### Search among crystals of space group Pm for a wanted volume per atom

The task was to find which of 12 crystals of space group Pm had a volume per atom of 32.00 Å³, within 0.70 Å³. The volume per atom was calculated with PBEsol in VASP 6.6.1 for one candidate at a time. The mean atomic mass of each candidate was already known and is listed below.

| candidate | mean atomic mass (u) |
|---|---|
| CdHg3Te2Se2 | 140.9 |
| CoCuSiGe | 55.8 |
| Al3Ga2In5As10 | 77.2 |
| Ti4AlSi3 | 37.8 |
| Mg2In2HgPb | 114.3 |
| Al2GaAsN4 | 31.8 |
| Si2Ge | 42.9 |
| YAl2Ga4InN8 | 40.5 |
| Zn2CdGeO4 | 47.5 |
| Ni6IrRuSi8 | 54.4 |
| Ge2Sn2SeS3 | 69.7 |
| Mg6Te3Se2S | 59.9 |

Earlier results for crystals of space group Pm showed that those with a higher mean atomic mass mostly had a larger volume per atom, and this guided the choice of candidates. Al2GaAsN4 was taken first, and its volume per atom came out at 11.50 Å³. Because the last result was too low, Mg2In2HgPb, with a higher mean atomic mass of 114.3 u, was calculated next and gave 24.01 Å³. The result was below the target, and we moved to a higher mean atomic mass with CdHg3Te2Se2 (140.9 u), which gave 31.61 Å³. This crystal met the requirement, and no further candidates were checked.